# Locating a prescribed bulk modulus within a set of crystals of space group I-42d that contain nitrogen

Among 12 crystals of space group I-42d that contain nitrogen, the aim is to find one with a bulk modulus of 163.2 GPa, within 3.0 GPa. The bulk modulus is calculated with PET-MAD-S 1.6 in UPET, one candidate at a time.

Previous calculations have determined the mean nearest-neighbour distance of all candidates. The table gives these results.

| candidate | mean nearest-neighbour distance (Å) |
|---|---|
| Hf2SiN4 | 1.838 |
| GeSn2N4 | 1.909 |
| TiSn2N4 | 1.961 |
| Hf2GeN4 | 1.918 |
| CuBiN2 | 2.075 |
| NaSbN2 | 2.108 |
| AgPN2 | 1.834 |
| CuAsN2 | 1.877 |
| CuSbN2 | 2.038 |
| Ge2SnN4 | 1.877 |
| ScInN2 | 2.124 |
| Zr2SiN4 | 1.841 |

Among crystals of space group I-42d that contain nitrogen, a larger mean nearest-neighbour distance mostly goes with a smaller value of the bulk modulus, according to earlier results. The search uses this relation. The search starts with NaSbN2, which gives 69.2 GPa. This result is too low. A crystal with a smaller mean nearest-neighbour distance is taken next. This is AgPN2, with a mean nearest-neighbour distance of 1.834 Å, and it gives 184.5 GPa. The result is above the target. Moving to a larger mean nearest-neighbour distance leads to GeSn2N4, whose mean nearest-neighbour distance is 1.909 Å. The calculation gives 111.0 GPa. A straight line through the last two results puts the target at a mean nearest-neighbour distance of about 1.856 Å. Of the remaining candidates, Zr2SiN4 comes nearest, with 1.841 Å. It gives 181.3 GPa. Since the result is too high, a candidate with a larger mean nearest-neighbour distance is chosen. CuAsN2 has a mean nearest-neighbour distance of 1.877 Å and gives 163.6 GPa. This crystal is therefore the one sought, and the search ends.